A wanted formation energy sought among crystals of space group Imma

To identify which of 16 crystals of space group Imma reaches a formation energy of -1.220 eV/atom, within 0.100 eV/atom, the candidates are calculated in turn with PBEsol in SIESTA.

Each candidate is listed below with its mean atomic mass, known in advance.

```
candidate	mean atomic mass (u)
LuAlO3	50.0
VRu	76.0
LiNiO2	24.4
SrRuSe3	85.1
AlInO3	38.0
PdMoS4	55.1
MgVCrO4	27.3
ScInN2	46.9
LiTaGaS4	55.1
LiCuAu	89.2
TiTaAl4	56.1
YZnSn	91.0
AlCuAg	66.1
LaAlO3	42.8
PdWS4	69.8
LiCuPt	88.5
```

For crystals of space group Imma, a higher mean atomic mass has mostly been found together with a higher formation energy. The next candidate is chosen on this basis. The first candidate is TiTaAl4, for which a formation energy of -0.329 eV/atom is obtained. Too high a value is obtained, so the search moves to a lower mean atomic mass. For AlInO3, with 38.0 u, the result is -2.433 eV/atom. Linear estimation from the last two results gives a mean atomic mass of about 48.4 u. The nearest remaining candidate, ScInN2 (46.9 u), is calculated and gives -1.153 eV/atom. The target is met by this crystal, so no further candidates are examined.